A crystal with a maximum zone-centre phonon frequency without LO shift of 297.03 cm⁻¹, within a tolerance of 20.00 cm⁻¹, is sought among 11 crystals that contain copper. Calculations are performed one crystal at a time, with PBE in VASP.

For each candidate, the mean nearest-neighbour distance has been obtained in earlier calculations. These values are listed here.

```
candidate          mean nearest-neighbour distance (Å)
AlInCu2O4 (P-3m1)                                 1.92
Al2NiCu (Heusler)                                 2.54
CuSn (NiAs type)                                  2.64
Cu2AsF (P-4m2)                                    2.23
GaCuPCl (R3m)                                     2.30
Al6CuPt2 (I4/mmm)                                 2.54
Cu3HgC (Pm-3m)                                    2.17
Al3NiCu (P3m1)                                    2.45
ScGaCu2O4 (P-3m1)                                 1.91
K2CuSb (Cmcm)                                     3.06
LiCuS (P6_3/mmc)                                  2.44
```

Earlier results for crystals that contain copper show that those with a larger mean nearest-neighbour distance mostly have a lower maximum zone-centre phonon frequency without LO shift. This is used to guide the choice of candidates.

The search begins with ScGaCu2O4, giving 713.33 cm⁻¹.

Since the value was above the target, CuSn was tried next, with a larger mean nearest-neighbour distance of 2.64 Å. The result was 220.05 cm⁻¹.

To bring the value up, the next pick had a smaller mean nearest-neighbour distance. It was Al2NiCu, whose mean nearest-neighbour distance was 2.54 Å, and the result was 301.91 cm⁻¹.

With this result inside the tolerance, the search among the crystals was concluded after three runs.